## Finding the strain along [001] under uniaxial stress that gives Co3Ni2Si10 (C2/m) the right density

This search looks for the strain along [001] under uniaxial stress that brings the density of Co3Ni2Si10 (C2/m) to 5.072 g/cm³, to within 0.005 g/cm³, using r2SCAN in the unnamed code. Because runs can only be performed at -2, -1, 0, +1 and +2 %, the question comes down to choosing among these settings.

At 0 %, the opening run comes out at 5.045 g/cm³. So far the result is too low. Physics offers a guide here: stretching a crystal usually lowers its density. Following that hint, the next run uses -1 % and yields 5.073 g/cm³.

With that, the target of 5.072 g/cm³ is met within the tolerance, and two runs turned out to be enough. Between the runs, the value would hit exactly 5.072 g/cm³ at about -0.96 %.